The task is to find, among 17 crystals that contain zirconium, one whose formation energy equals -3.5113 eV/atom to within 0.1000 eV/atom. Candidates are calculated one after another with PBEsol, using VASP 6.6.1. Each candidate's volume per atom is known from earlier work of this kind and is shown in the following table.

| candidate | structure | volume per atom (Å³) |
|---|---|---|
| ZrTi3O8 | C222 | 12.063 |
| Sc2Zr2O7 | Fd-3m | 11.912 |
| Zr3Cu2Pd2Si2 | Amm2 | 15.753 |
| Zr4Ta4SiCN4 | C222 | 13.751 |
| Ba3Zr2TiO9 | P4/mmm | 13.967 |
| Zr2HfTi4TaSi8 | Cm | 15.506 |
| ZrHfSnPb3O9 | Pm | 14.116 |
| Zr2Hf2CN3 | P3m1 | 11.811 |
| Zr2HfTaSi4 | Pmm2 | 16.986 |
| ZrO2 | Pca2_1 | 11.239 |
| Zr3TiS8 | R-3m | 21.684 |
| ZrHf2Pb3O9 | Cm | 14.238 |
| ZrTiTaNiSi4 | Pm | 15.098 |
| Zr2NbVSi4 | Pmm2 | 15.930 |
| ZrPtSn3S7 | I4mm | 22.826 |
| Zr6NiSn2 | P-62m | 20.845 |
| ZrSiPb2O6 | P4mm | 12.358 |

Previous results for crystals that contain zirconium reveal that the volume per atom and the formation energy tend to rise together, those with a larger volume per atom mostly having a higher formation energy. This helps to narrow the search. The first calculation, for Zr3TiS8, yields -1.5032 eV/atom. With the value above the target, Zr3Cu2Pd2Si2 is chosen for its smaller volume per atom of 15.753 Å³. Its result is -0.7730 eV/atom. Here the rule of thumb fails: Zr3Cu2Pd2Si2 moves the result away from the target, showing that the volume per atom does not tell the whole story. The search carries on. Since the value is too high, the next candidate should have a smaller volume per atom. ZrO2, with 11.239 Å³, gives -3.5524 eV/atom. The result identifies this crystal as the one sought, which concludes the search.